Using UPET and PET-MAD-S 1.6, we search for the biaxial strain in the (001) plane at which Si2Ge2SnC (Cm) reaches a density of 4.91 g/cm³ within 0.01 g/cm³. Calculations are available only at the following settings: -1.2, 0, +1.2 and +2.4 %.

To start, we try +2.4 %, which gives 4.76 g/cm³. Physics tells us that stretching a crystal usually lowers its density. With the current value too low, the search moves to +1.2 %, which gives 4.83 g/cm³. Drawing a straight line through the last two points gives an estimate of about -0.2 %. We run the nearest setting, 0 %, and get 4.91 g/cm³. Since this result is within the tolerance of the target, no further run is needed.